# How the pressure controls the density of ZnSiN2 (P3m1)

Using LDA in CP2K 2026.2, we look for the pressure that brings the density of ZnSiN2 (P3m1) to 4.980 g/cm³, within 0.006 g/cm³. What we have to work with is a fixed set of settings, namely 0, 1.5, 3 and 4.5 GPa.

We start at 0 GPa, which gives 4.939 g/cm³. The value so far is too low, and since pressure raises the density, the next setting to try is 1.5 GPa, which gives 4.977 g/cm³. That is within the tolerance of the target, so the search stops here.